# Crystals of space group I4/mmm that contain aluminium: screening for a target density of states near the Fermi level

This entry records a search among 16 crystals of space group I4/mmm that contain aluminium for one with a density of states near the Fermi level of 0.272 states/eV per atom, to within 0.030 states/eV per atom. Candidates are calculated one after another using PBE in SIESTA. Earlier calculations provide the volume per atom for every candidate, as given in the following table.

| candidate | volume per atom (Å³) |
|---|---|
| Al2CoRu | 12.73 |
| Al3Sn | 19.67 |
| SrAl4 | 22.40 |
| TiAl2Ni | 14.23 |
| Al3Cu | 15.23 |
| HfAl3 | 17.19 |
| Al3W | 15.32 |
| Al3Mo2 | 15.63 |
| Al5Ni2 | 14.01 |
| NbAl2Ni | 14.62 |
| AlCo2Ni | 11.48 |
| Al2Ga | 16.99 |
| VAl3 | 14.73 |
| Al3Mo | 15.27 |
| Al2CoCu | 12.42 |
| NbAl3 | 16.08 |

The choice is guided by a trend seen in earlier results for crystals of space group I4/mmm that contain aluminium: where the volume per atom is larger, the density of states near the Fermi level is mostly lower.

1. Starting with TiAl2Ni, the result was 1.002 states/eV per atom.
2. Too high. Following the rule of thumb, Al3Sn was chosen next for its larger volume per atom of 19.67 Å³, and it gave 0.432 states/eV per atom.
3. A linear estimate from the last two results placed the target at a volume per atom of about 21.20 Å³. The nearest candidate left was SrAl4 (22.40 Å³), which gave 0.254 states/eV per atom.

The result matches the target of 0.272 states/eV per atom, so this is the crystal that was looked for. The search took three runs.